The task was to find the share of P replaced by As at which the lattice parameter c of Ga2InP3 (Cm) reached 7.10 Å, within 0.01 Å. This was determined with r2SCAN calculations in VASP 6.6.1. The calculations could be set up at 0, 16.7, 50, 83.3 and 100 % and at no other settings.

The search started at 50 %, which gave 7.02 Å. The result fell short of the target, and a single run did not show which way to go. A second run at 100 % gave 7.14 Å. A straight-line estimate through the last two results gave roughly 83 %. Rounded to the nearest available setting, 83.3 %, this yielded 7.10 Å. The tolerance was met, and the search ended here.

The runs described above are listed below in the order in which they were carried out.

```
share replaced (%),c (Å)
50,7.02
100,7.14
83.3,7.10
```